The task is to find the share of S replaced by Se at which ZrS2 (CdI2 type) has a volume per atom of 25.589 Å³, to within 0.100 Å³. Calculations with r2SCAN+D3(BJ), run in VASP 6.6.1, are used for this. For this question, the available settings are 0, 25, 50, 75 and 100 % only.

The search starts at 0 %. The result there is 22.697 Å³.

Since the first run sat at the end of the available range and fell short of the target, the remaining candidates all lie on one side. 25 % is taken next and yields 23.471 Å³.

A linear estimate gives about 93 %. The next run uses the nearest available setting, 100 %, and yields 25.521 Å³.

This meets the target of 25.589 Å³ within the tolerance. The search is complete.